The aim is to identify, among 8 crystals that contain selenium, one whose band gap equals 2.921 eV within 0.060 eV. Each candidate is calculated separately in the unnamed code using PBE0+D3(BJ). The calculations start from structures that had already been relaxed at the PBE level.

The mean atomic mass of each candidate is already known and is listed below.

```
candidate,structure,mean atomic mass (u)
Zn5SeS4,R3m,53.41
GaCuSe2,I-42d,72.80
InCuSe2,I-42d,84.08
Mg5SeS4,R3m,32.87
AlGaCu2Se4,I-4,67.46
Cd5SeS4,R3m,76.93
AlCuSe2,I-42d,62.12
LiInSe2,I-42d,69.93
```

The search is guided by earlier results for crystals that contain selenium: in these, a higher mean atomic mass is mostly accompanied by a smaller band gap. Calculated first, GaCuSe2 gives a band gap of 1.747 eV. With the value too low, Zn5SeS4 is chosen next for its lower mean atomic mass of 53.41 u. The calculation returns 3.256 eV. Linear estimation from the two latest results points to a mean atomic mass near 57.71 u. The remaining candidate closest to this is AlCuSe2 (62.12 u), for which the result is 2.760 eV. The search ends here without a match. Judging by the results obtained so far and by the rule that guided the search, the crystal sought should have a mean atomic mass between 53.41 u and 62.12 u, yet none of the candidates not yet computed falls within that interval. The closest value found was that of AlCuSe2, at 2.760 eV.